Which of these 12 crystals of four elements reaches an effective electron mass of 0.462 mₑ, within 0.010 mₑ? Candidates are calculated singly with PBEsol in SIESTA 5.4.2. All crystal structures had first been relaxed with r2SCAN. From earlier calculations, the candidates have the following values of minimum direct gap.

| candidate | minimum direct gap (eV) |
|---|---|
| YScAl2O6 (P2_1/c) | 3.148 |
| ZrTiGe2O6 (Pmm2) | 2.060 |
| Sr2ScTaO6 (P4/mmm) | 1.422 |
| LaAl2BiO6 (I-42m) | 2.543 |
| HfAl2PbO6 (P4/mmm) | 2.998 |
| Sr2HfGeO6 (Fm-3m) | 4.425 |
| Y2ScInN4 (P4mm) | 0.337 |
| LaTaPb2O6 (Fm-3m) | 1.596 |
| Ba3ZrTi2O9 (Cmm2) | 2.339 |
| Hf3Si6Ge3N16 (P1) | 2.886 |
| Y2ScAlN4 (Cm) | 1.086 |
| CsScTl2F6 (I4/m) | 4.137 |

Earlier results for crystals of four elements show that a larger minimum direct gap mostly goes with a larger effective electron mass. This guides the choice.

1. First, Sr2ScTaO6. Its effective electron mass comes out as 0.418 mₑ.
2. The result is below the target, so we move to a larger minimum direct gap and take ZrTiGe2O6, at 2.060 eV. Result: 0.466 mₑ.

This crystal meets the tolerance and ends the search.